Films that contain phosphorus: screening by ionisation energy

10 films that contain phosphorus. Looking for an ionisation energy of 6.4 eV (within 0.1 eV). One calculation per candidate, HSE06 in VASP. Before these runs, all structures were relaxed with r2SCAN. The table lists the band gap for each candidate. These values come from earlier calculations.

```json
[
  {"candidate": "In3As2P(100)", "crystal structure": "Imm2", "film": "8.5 Å", "band gap (eV)": 1.7},
  {"candidate": "Al2PN(11-20)", "crystal structure": "P3m1", "film": "3.5 Å", "band gap (eV)": 3.7},
  {"candidate": "Sr2Au2AsP(11-20)", "crystal structure": "P-6m2", "film": "11.0 Å", "band gap (eV)": 0.5},
  {"candidate": "In5AsP3N(010)", "crystal structure": "Imm2", "film": "4.1 Å", "band gap (eV)": 1.2},
  {"candidate": "In2AsP(11-20)", "crystal structure": "R3m", "film": "10.6 Å", "band gap (eV)": 1.5},
  {"candidate": "ZnIn4P4S(11-20)", "crystal structure": "R3m", "film": "4.1 Å", "band gap (eV)": 2.5},
  {"candidate": "BaCdPF(100)", "crystal structure": "P4/nmm", "film": "10.9 Å", "band gap (eV)": 1.7},
  {"candidate": "AlGaIn2P4(010)", "crystal structure": "Cm", "film": "10.0 Å", "band gap (eV)": 1.8},
  {"candidate": "OsP2(010)", "crystal structure": "Pnnm", "film": "14.7 Å", "band gap (eV)": 1.2},
  {"candidate": "Al5SbAs3P(11-20)", "crystal structure": "R3m", "film": "8.1 Å", "band gap (eV)": 1.6}
]
```

Among films that contain phosphorus, earlier results link a larger band gap to a higher ionisation energy in most cases. The choice follows this.

AlGaIn2P4(010) first. Result: 5.8 eV. This is below the target, so a crystal with a larger band gap is next: ZnIn4P4S(11-20), with 2.5 eV. It gives 5.9 eV. Too low a result points to a larger band gap, and Al2PN(11-20), at 3.7 eV, is calculated next, yielding 6.4 eV. This is the one. We stop here.